At which strain along [001] under uniaxial stress does the volume per atom of Cu3Au (Cu3Au type) come to 12.76 Å³? The tolerance is 0.01 Å³. To answer this, I ran AM05 calculations in SIESTA. The calculations can only be done at 0, +1, +2 and +3 %.

A first run is made at +3 %. It gives 12.89 Å³. So far the result is too high. Since stretching a crystal usually gives it more volume, the next setting should be +1 %. The run with +1 % gives 12.76 Å³. The result matches 12.76 Å³ within the tolerance. So the search stops after two runs.